This search covers 11 crystals of space group P-1. The target is a formation energy of -2.34 eV/atom, within 0.10 eV/atom, calculated with PBEsol in VASP for one candidate at a time. The table below lists the volume per atom for each candidate, taken from earlier calculations.

| candidate | volume per atom (Å³) |
|---|---|
| AgPbF6 | 16.4 |
| HfSi2GeO8 | 9.3 |
| In2AuSb2 | 24.6 |
| TaVCdO6 | 12.6 |
| Ca2MgP2H4O10 | 9.7 |
| Sb4S5O5 | 21.9 |
| CaMg5W2O12 | 10.9 |
| NbAsO4 | 13.3 |
| LiHC2O2 | 9.7 |
| RhSb2Se8 | 23.3 |
| Sn2Sb2Te5 | 32.5 |

Within crystals of space group P-1, earlier data show that crystals with a larger volume per atom mostly also have a higher formation energy. This is used to direct the search. The search begins with AgPbF6. Its formation energy is calculated as -1.58 eV/atom. As the value is above the target, Ca2MgP2H4O10 is tried next, having a smaller volume per atom (9.7 Å³). It yields -2.37 eV/atom. With the target at -2.34 eV/atom, this result is close enough, and the search concludes with this crystal.